This search concerns Sr2VFeO6 (P4/mmm): which pressure gives a maximum atomic spin moment of 2.477 μB, within 0.020 μB? Each run is a PBE calculation in SIESTA 5.4.2. These calculations start from structures that had already been relaxed with PBEsol. Only the settings 0, 4, 8 and 16 GPa are available, so the search is limited to these values.

First setting: 8 GPa. Result: 2.649 μB. That is too high. One run does not show which way to go, so a second run follows at 4 GPa. It gives 2.738 μB. Following a straight line through the two latest results, the target should lie near 15.7 GPa. The run at 16 GPa, the nearest setting, gives 2.490 μB. That is within the tolerance, and the search ends after three runs.